Which of 11 crystals that contain bismuth has a volume per atom of 19.77 Å³? A deviation of up to 0.60 Å³ is accepted. The volume per atom is computed with PBE in VASP 6.6.1, for one crystal after another.

The table below gives the known mean atomic mass of each candidate.

```
candidate	structure	mean atomic mass (u)
BiC	CsCl type	110
CsBi2H4	P4/mmm	79
Be3Bi2	P-3m1	89
ScBiTe3	P4mm	127
GaBiSe2	P4/mmm	109
Na2Bi	P6/mmm	85
HfBi2I6	Fm-3m	151
La2Bi2S4OF	P-4m2	86
VBiSe3	P6_3/mmc	99
BiP	wurtzite	120
Bi4F	P-43m	171
```

Among crystals that contain bismuth, a higher mean atomic mass mostly goes with a larger volume per atom. The search uses this to choose the next candidate.

The first calculation is for ScBiTe3. The volume per atom is 34.56 Å³. This result is too high. The next candidate therefore has a lower mean atomic mass. It is CsBi2H4, with a mean atomic mass of 79 u. Its result is 19.84 Å³. The sought crystal has been found. No further candidates are checked.